The aim is to find, among 12 point defects in crystals that contain tin, a crystal whose maximum gap near the Fermi level is 0.79 eV to within 0.10 eV. Candidates were calculated one after another using r2SCAN in the unnamed plane-wave code. The distance to the site's neighbours of each candidate is known from earlier calculations and is listed in the table below.

```
candidate	crystal structure	defect	mean distance to neighbours (Å)
Sr2SnO4	Cmce	S-doped, cell of 28 atoms	2.45
Sn3TeSe8	–	P-doped, sheet, cell of 36 atoms	2.58
Mg2SiSnO6	R3	Ti-doped, cell of 40 atoms	1.98
Si5Ge6Sn	C2	Sb-doped, cell of 48 atoms	2.65
Sr4SnO6	R-3c	Ga-doped, cell of 44 atoms	2.05
MnSnO3	R-3	Cr-doped, cell of 40 atoms	2.00
ZnSnAs2	I-42d	Se-doped, cell of 32 atoms	2.65
ZnSnP2	I-42d	Si-doped, cell of 32 atoms	2.48
Cd3Cu2Sn3O8	C2	Al-doped, cell of 32 atoms	1.80
SnS	Pnma	Na-doped, cell of 32 atoms	2.80
CdCu2SnSe4	I-42m	Bi-doped, cell of 32 atoms	2.76
ZnSnF6	R-3	In-doped, cell of 32 atoms	2.07
```

In earlier results for point defects in crystals that contain tin, crystals with a larger distance to the site's neighbours have mostly shown a smaller maximum gap near the Fermi level. This observation is used to choose among the candidates.

The search begins with Bi-doped CdCu2SnSe4, which gives 0.31 eV. As the result falls short of the target, the search moves to a smaller distance to the site's neighbours. The next candidate, Sb-doped Si5Ge6Sn (2.65 Å), yields 0.73 eV. The value 0.73 eV obtained for Sb-doped Si5Ge6Sn satisfies the target, so no further candidates are calculated.